Adjusting biaxial strain in the (0001) plane to bring GeSb2Te4 (R-3m) to a target in-plane stress

Question: at which biaxial strain in the (0001) plane does the in-plane stress of GeSb2Te4 (R-3m) reach 0.5 GPa, within 0.1 GPa? I answer it with PET-OMat-S calculations in UPET. Runs are possible at -2.4, -1.2, +1.2 and +2.4 % only, so I have to work with those points.

The first setting I try is +2.4 %. Result: 0.9 GPa. The value so far is too high. Since more stretching needs more tensile stress, I moved to -1.2 %, which gives -0.2 GPa.

Drawing a straight line through the last two results, I expect the target near +1.1 %. I run the closest setting, +1.2 %, and get 0.5 GPa. That is within the tolerance, so I stop here after three runs.

All runs described above are listed below in the order I made them.

```
strain (%)	in-plane stress (GPa)
2.4	0.9
-1.2	-0.2
1.2	0.5
```